# ScGeSbTe4 (R3m): locating the biaxial strain in the (0001) plane that yields a chosen volume per atom

The aim is to find the biaxial strain in the (0001) plane that brings the volume per atom of ScGeSbTe4 (R3m) to 29.1 Å³, within a tolerance of 0.1 Å³. The calculations are carried out with LDA in SIESTA 5.4.2. Only the settings -1.6, -0.8, 0, +0.8 and +1.6 % were available for the calculations.

Starting at 0 %, the calculation yielded 28.6 Å³. Given that stretching a crystal usually gives it more volume, a value that is too low indicates on which side the next setting should lie. Accordingly, +1.6 % was chosen and gave 29.1 Å³. The result agrees with the target of 29.1 Å³ within the tolerance, so no further runs are needed. The search took two runs.